### Selecting from crystals of space group P-62m that contain silver by formation energy

This example searches 12 crystals of space group P-62m that contain silver for a formation energy of -0.0959 eV/atom, within 0.0100 eV/atom. Using GPAW with PBEsol, we calculate the candidates one by one. Each candidate's volume per atom has been calculated before, and the values are summarised below.

```
candidate,volume per atom (Å³)
Zr3Al3Ag2Pd,17.94
CaAgP,19.19
ScAgSn,20.59
GaAg2,16.24
ScAgGe,17.85
LuAgSi,18.35
YAgSi,19.27
ScAgSi,17.15
Ca3Ag3Sb2As,22.86
CaAgAs,20.66
K5AgSe3,35.48
Li5AgTe3,24.81
```

In earlier results for crystals of space group P-62m that contain silver, the volume per atom and the formation energy have mostly moved in opposite directions, so that a larger volume per atom usually means a lower formation energy. We follow this pattern when choosing the next candidate.

First we calculate LuAgSi and obtain -0.6282 eV/atom. Below the target: a smaller volume per atom is needed, and GaAg2, at 16.24 Å³, gives -0.0946 eV/atom. This crystal therefore meets the target, and the search stops after two runs.